## Picking from films with (10-10) faces that contain nitrogen by ionisation energy

Here the task is to find, among 11 films with (10-10) faces that contain nitrogen, a crystal whose ionisation energy is 2.0 eV, with a tolerance of 0.1 eV. Each candidate is calculated separately with PBEsol, running the unnamed code.

Here is the mean nearest-neighbour distance of each candidate, as found in earlier calculations.

```
candidate          crystal structure                    film  mean nearest-neighbour distance (Å)
Mg3N2(10-10)                P6_3/mmc                   6.0 Å                               2.0347
CdCN2(10-10)                    R-3m                   6.1 Å                               1.4512
InN(10-10)                  wurtzite                  15.3 Å                               2.1179
Al4As3N(10-10)                     –  14 Å, N at the surface                               2.2521
AcN(10-10)                  wurtzite                   3.7 Å                               2.3942
AlGa3In2N6(10-10)               P31m                  14.8 Å                               1.9360
AlN(10-10)                  wurtzite                  10.8 Å                               1.8397
Al3GaB2N6(10-10)                   –   9 Å, B at the surface                               1.7023
Sc2InN3(10-10)                 P-3m1                  11.2 Å                               2.1182
Ga4BN5(10-10)                      –  14 Å, B at the surface                               1.8112
In6PN5(10-10)                   P31m                   5.5 Å                               2.1190
```

I rely on a pattern seen earlier for films with (10-10) faces that contain nitrogen: those with a larger mean nearest-neighbour distance mostly show a lower ionisation energy.

1. To begin, I calculate InN(10-10) and obtain an ionisation energy of 5.2 eV.
2. The result is too high. The next candidate should have a larger mean nearest-neighbour distance, so I take AcN(10-10), with 2.3942 Å, and obtain 2.0 eV.

This is close enough to the target of 2.0 eV, so I stop here with this crystal after two runs.